**Selecting among crystals of the NiAs type that contain selenium a crystal with a chosen density**

Here we search 11 crystals of the NiAs type that contain selenium for one with a density of 7.703 g/cm³, accepting a deviation of 0.200 g/cm³. The calculations, made one candidate at a time, use PBEsol in GPAW 26.7.0.

Before we begin, we collect the known values of mean atomic mass for all candidates in a table.

| candidate | mean atomic mass (u) |
|---|---|
| PtSe | 137.03 |
| PdSe | 92.70 |
| SbSe | 100.37 |
| VSe | 64.96 |
| MgSe | 51.64 |
| CoSe | 68.95 |
| BiSe | 143.98 |
| InSe | 96.90 |
| NiSe | 68.83 |
| HfSe | 128.73 |
| FeSe | 67.41 |

To choose among the candidates, we can draw on earlier results for crystals of the NiAs type that contain selenium. In these, crystals with a higher mean atomic mass mostly have a higher density.

1. To begin with, we calculate VSe and find a density of 6.439 g/cm³.
2. This is too low, so we next choose a crystal with a higher mean atomic mass: PdSe, whose mean atomic mass is 92.70 u. It gives 8.605 g/cm³.
3. Since the value is too high, the next candidate should have a lower mean atomic mass. We take CoSe (68.95 u) and find 8.181 g/cm³.
4. Because this is too high, the next run is for FeSe, a crystal with a lower mean atomic mass (67.41 u). It yields 7.560 g/cm³.

This crystal meets the target within the tolerance, which concludes the search.